Among 10 crystals of space group P4_2/nmc, we look for a formation energy of −0.507 eV/atom within 0.050 eV/atom. Candidates are run one after another, with PBE in VASP. Earlier calculations give the volume per atom of each candidate. They are listed below.

| candidate | volume per atom (Å³) |
|---|---|
| ZrSe2 | 24.27 |
| ErFe4B4 | 9.67 |
| HfSe2 | 23.89 |
| NdCr4P4 | 14.06 |
| ZrCo4C4 | 8.87 |
| NdCr4C4 | 10.08 |
| HoCo4B4 | 9.65 |
| ErMn4C4 | 9.21 |
| TmFe4C4 | 8.95 |
| TiSe2 | 21.55 |

For crystals of space group P4_2/nmc, those with a larger volume per atom mostly have a lower formation energy. We use this to choose the next candidate.

The search begins with ZrCo4C4. The result is 0.171 eV/atom. Too high. Next is TiSe2, whose volume per atom is larger, at 21.55 Å³. The result is −0.757 eV/atom. This is too low, so we pick a crystal with a smaller volume per atom: NdCr4C4, at 10.08 Å³. It gives 0.196 eV/atom. Above target. NdCr4P4 has a larger volume per atom, 14.06 Å³, and gives −0.493 eV/atom. This is the crystal we wanted. We stop here.